Which share of Hf replaced by Ti gives HfSiC2 (P3m1) the wanted lattice parameter a

Using VASP 6.6.1 with PBE, we vary the share of Hf replaced by Ti for HfSiC2 (P3m1) until its lattice parameter a comes to 3.25 Å, within 0.01 Å. Calculations can be done at 0, 33.3, 66.7 and 100 % only, which sets the resolution of the answer.

The search begins at 0 %, which gives 3.38 Å. Run one was made at the edge of the available settings. Its value was too high, which leaves settings on one side only. Setting 66.7 % comes next and gives 3.29 Å. A linear estimate from the last two runs puts the target near 96 %. We run at 100 %, the closest available setting, and obtain 3.25 Å. That meets the target of 3.25 Å within the tolerance. The search ends after three runs.